The aim is to find the biaxial strain in the (001) plane at which the in-plane stress of FeNi (P4/mmm) equals 2.6 GPa to within 0.6 GPa. I use PBEsol calculations carried out with VASP. I could only run calculations at -2, -1, +1 and +2 %, so the answer is restricted to these settings.

A first calculation at -1 % results in -2.7 GPa. At this point my result was too low. It is known that more stretching needs more tensile stress, so the next setting I chose was +2 %, and it yielded 5.7 GPa. The last two runs, joined by a straight line, put the target at roughly +0.9 %. At +1 %, the nearest available setting, I find 2.8 GPa. This matches the target of 2.6 GPa within the tolerance, so I stopped the search after three runs.

The table below lists all runs described above, in the order in which I performed them.

| strain (%) | in-plane stress (GPa) |
|---|---|
| -1 | -2.7 |
| 2 | 5.7 |
| 1 | 2.8 |